At what biaxial strain in the (010) plane does the minimum direct gap of Cs3I2Br (C2/m) reach 3.637 eV, to within 0.010 eV? This is answered with a series of PBEsol calculations in CP2K. Only the settings 0, +1, +2 and +3 % are available for runs in this workflow.

The search begins with a run at 0 %. The result is 3.794 eV.

The first run used a setting at the end of the available range, and its result was too high. Only settings on one side therefore remain, and the next to try is +2 %, which gives 3.640 eV.

This lies within the tolerance, so the search ends.